Which of 17 crystals of three elements has a minimum direct gap of 3.843 eV, within 0.200 eV? To find out, the minimum direct gap is calculated for one candidate at a time with HSE06 in PySCF 2.15.1. Before these calculations, the crystal structures had been relaxed with a different method, namely PBEsol.

Below, the candidates are listed together with their mean atomic mass, which is already known.

| candidate | mean atomic mass (u) |
|---|---|
| Tl3SbO3 (R3m) | 111.8 |
| SrCaO2 (P4/mmm) | 39.9 |
| SrTiO3 (Amm2) | 36.7 |
| AlIn2As3 (P3m1) | 80.2 |
| SiPbO4 (Cmmm) | 49.9 |
| Zn2CdTe3 (P3m1) | 104.3 |
| RbCaSb (P4/nmm) | 82.4 |
| SnSiO4 (F-43m) | 35.1 |
| GaInN2 (P3m1) | 53.1 |
| InBN2 (P3m1) | 38.4 |
| Zn2CdS3 (P3m1) | 56.6 |
| NaLiTe (P4/nmm) | 52.5 |
| TiNiSn (half-Heusler) | 75.1 |
| CaLiF3 (cubic perovskite) | 20.8 |
| ZnGeAs2 (I-42d) | 72.0 |
| BaTiSe3 (P3m1) | 84.4 |
| AlBN2 (P-4m2) | 16.5 |

In earlier results for crystals of three elements, a higher mean atomic mass has mostly been accompanied by a smaller minimum direct gap. We use this trend to decide which of the candidates to examine. The search begins with InBN2, which yields 1.925 eV. Since the value lies below the target, we turn to a crystal with a lower mean atomic mass, namely AlBN2 with 16.5 u, and obtain 4.402 eV. A linear estimate from the last two results places the target at a mean atomic mass of roughly 21.4 u. Among those left, CaLiF3, with 20.8 u, is nearest, and its result is 9.496 eV. The result for CaLiF3 moved away from the target, against the rule of thumb, so the mean atomic mass is clearly not all that counts. The search continues nonetheless. Because the last value is too high, the next candidate should have a higher mean atomic mass. SrTiO3, at 36.7 u, is chosen and yields 3.738 eV. This is within the tolerance around the target of 3.843 eV, so the crystal sought has been found.